Runs with PET-MAD-S 1.6 in UPET are used to determine the strain along [001] under uniaxial stress at which Sc4AlN5 (I4/m) has a mean nearest-neighbour distance of 2.1359 Å, within 0.0005 Å. The settings open to calculation are limited to -0.75, 0, +0.75 and +1.5 %.

The search begins at 0 %, which gives 2.1387 Å. As the result is too high and the direction is not yet known, a further run is made at −0.75 %. This gives 2.1422 Å.

On a linear estimate from the two latest runs, the target lies near +0.60 %. The nearest setting is +0.75 %, giving 2.1356 Å. That is close enough to the target of 2.1359 Å, and the search stops after three runs.